## Picking one of the crystals that contain phosphorus by its density

Our task is to find a crystal. It should have a density of 2.9 g/cm³, within 0.2 g/cm³. The candidates are 12 crystals that contain phosphorus, and we calculate them one by one with AM05 in VASP. Before starting, look at the mean atomic mass. The table gives it for all candidates.

| candidate | structure | mean atomic mass (u) |
|---|---|---|
| B6P | R-3m | 13.7 |
| LaNiPO | P4/nmm | 61.1 |
| SrSiP | R3 | 48.9 |
| La2Be3P4 | P-6m2 | 47.6 |
| Al4SbP3 | P-43m | 40.3 |
| CaAgP | P-62m | 59.6 |
| Sr2NiCuP2 | P-6m2 | 59.9 |
| TaNbP4 | Cm | 66.3 |
| Nb2AsP | Imm2 | 72.9 |
| CaNi2P2 | I4/mmm | 43.9 |
| NbP | NiAs type | 61.9 |
| Ga3In2P5 | R3m | 59.4 |

For crystals that contain phosphorus, a higher mean atomic mass mostly goes with a higher density. Earlier results show this. It helps us pick the next candidate.

Let us begin with Ga3In2P5. Its density is 4.4 g/cm³. This result is too high. So we pick a crystal with a lower mean atomic mass. We choose La2Be3P4, whose mean atomic mass is 47.6 u. It gives 3.6 g/cm³. By a straight line through the last two points, the target lies near 37.3 u in mean atomic mass. Al4SbP3 (40.3 u) is nearest and gives 3.0 g/cm³. Here we have found the crystal we were looking for. No more candidates need checking.